## Matching a wanted volume per atom within crystals of three elements: a computational search

Which of 13 crystals of three elements has a volume per atom of 12.250 Å³, within 0.600 Å³? We calculate the volume per atom one candidate at a time with PBE+D4 in VASP.

The mean atomic mass is already known for each candidate and is listed below.

```
candidate         structure  mean atomic mass (u)
Cu6Br3N               Fm-3m                  63.5
Bi6Te5Se               P3m1                 164.2
BaAg2Se2             I4/mmm                 102.2
KAgCl2                P-3m1                  54.5
AlInP2                P-4m2                  50.9
CsCdF3     cubic perovskite                  60.5
Zn3CdTe4               P3m1                 102.4
NaHF2                  R-3m                  15.5
Cd2TeS                 P3m1                  96.1
Al2AsP                 P3m1                  40.0
Ba2BeN2              I4/mmm                  62.3
InAlSb2               P-4m2                  96.3
B2SbAs                P-4m2                  54.6
```

We are guided by a trend from earlier results for crystals of three elements: a higher mean atomic mass mostly comes with a larger volume per atom.

1. AlInP2 comes first, and its volume per atom is 22.677 Å³.
2. The value is above the target. The next candidate should have a lower mean atomic mass. NaHF2 has 15.5 u, and it gives 12.166 Å³.

This crystal fits the search, and no further candidates need to be checked.